The aim is to find the biaxial strain in its plane at which the film height of MgPbO2 (single layer) reaches 1.57 Å, within 0.01 Å. Calculations with PBE+D3 in SIESTA answer this. Only the settings -3, -1.5, 0, +1.5 and +3 % are accessible in the calculations.

The first run, at 0 %, gives 1.61 Å. The value exceeds the target. A second setting, −3 %, is tried to see how the result responds. It gives 1.71 Å. Following a straight line through the two latest results, the target should lie near +1.2 %. The run is made at +1.5 % and yields 1.56 Å. The result meets the target of 1.57 Å within the tolerance. No further run is needed, and the search ends after three runs.